## Selecting from crystals of space group P-43m that contain nitrogen by lattice parameter a

Among 12 crystals of space group P-43m that contain nitrogen, one with a lattice parameter a of 4.624 Å within 0.060 Å is sought. PBEsol calculations in GPAW, one candidate at a time. Mean atomic mass, already known, for each candidate:

| candidate | mean atomic mass (u) |
|---|---|
| Al3InN4 | 31 |
| AlB3N4 | 14 |
| Pd4SnN4 | 67 |
| AlIn3N4 | 53 |
| Co4N | 50 |
| Ni4N | 50 |
| Y3AlN4 | 44 |
| Al4AsN3 | 28 |
| H4BrN | 16 |
| In4AsN3 | 72 |
| ZrNF | 41 |
| In4As3N | 87 |

In earlier results for crystals of space group P-43m that contain nitrogen, mean atomic masses and lattice parameters a mostly rise together: a higher mean atomic mass usually means a larger lattice parameter a. This guides the choice.

Candidate 1 is AlB3N4, with a lattice parameter a of 3.821 Å.

Since the target is undershot, the next candidate is ZrNF, whose mean atomic mass is higher at 41 u, and it returns 5.193 Å.

The last two results, joined linearly, point to a mean atomic mass of about 30 u. Of those left, Al3InN4 is closest (31 u). Result 4.531 Å.

After three runs, the search stops without a result. Its rule and the values found so far call for a mean atomic mass between 31 u and 41 u, and no candidate left to try lies in that range. The closest value, 4.531 Å, belongs to Al3InN4.